The aim here is to find at which pressure the mean nearest-neighbour distance of FeB4 (Pnnm) comes to 1.768 Å, within 0.001 Å. I answer this with PBE calculations in SIESTA. Calculations can be carried out only at the following settings: 0, 2.5, 5, 7.5 and 10 GPa.

My first run used 10 GPa and gave a value of 1.760 Å.

Given that pressure usually brings the atoms closer together, and that the value so far was too low, the appropriate next setting was 7.5 GPa. At this setting I found 1.764 Å.

From a linear estimate through the last two points, the target should lie at roughly 5.0 GPa. I chose 5 GPa as the nearest available setting, which gave 1.768 Å.

The result agrees with the target within the tolerance, and the search was complete after three runs.

The runs discussed so far are summarised below, in the order in which I made them.

```
pressure (GPa)  mean nearest-neighbour distance (Å)
10                                            1.760
7.5                                           1.764
5                                             1.768
```